Our aim was to tune the pressure until the lattice parameter a of Ti2Al12WMo (I4/mmm) came within 0.01 Å of 5.32 Å. All runs were done in VASP with PBEsol. The runs were limited to 0, 3, 6 and 9 GPa, so no other settings were available to us.

At 0 GPa, the result is 5.36 Å. So far the value is too high. We know that pressure usually shortens the lattice parameters, so the next step was 6 GPa, which gave 5.29 Å. A straight line through the last two runs reaches the target at about 3.4 GPa. The nearest setting we can use is 3 GPa, and it gives 5.32 Å. This is close enough to 5.32 Å, and we are done after three runs.

All of the runs described so far are summarised in the table below, in the order in which they were made.

```
pressure (GPa)  a (Å)
0                5.36
6                5.29
3                5.32
```